A worked example: biaxial strain in the (001) plane and the volume per atom of Ca2ZnO3 (Immm)

The task is to find the biaxial strain in the (001) plane at which Ca2ZnO3 (Immm) has a volume per atom of 12.363 Å³. A result within 0.030 Å³ counts. We use PBEsol in CP2K 2026.2. The available settings are 0, +1.2, +2.4 and +3.6 %. No values in between can be computed here.

Run one, at +2.4 %, gives 12.781 Å³. We are too high at the moment. Recall that stretching a crystal usually gives it more volume. This points us to +1.2 %, which gives 12.567 Å³. A linear estimate from the last two runs puts the target near +0.1 %. We take the closest setting we have, 0 %. The result is 12.360 Å³. The result lies within the tolerance. The search is over after three runs.